At which biaxial strain in the (0001) plane does the minimum direct gap of Li2TaNbS6 (R3) come to 0.976 eV, within 0.007 eV? Calculations with optB86b-vdW in VASP 6.6.1 are used to answer this. Before these calculations, the crystal structures were relaxed with PBE. Calculations are available only at the following settings: -2, -1, 0, +1 and +2 %.

Starting at 0 %, the result is 0.936 eV. That falls short of the target, but one point alone does not indicate which way to go. A second run at −1 % gives 0.899 eV.

A linear estimate based on the last two runs gives about +1.1 %. Taking the nearest available setting, +1 %, the result is 0.972 eV. The result agrees with the target of 0.976 eV within the tolerance, so the search stops here.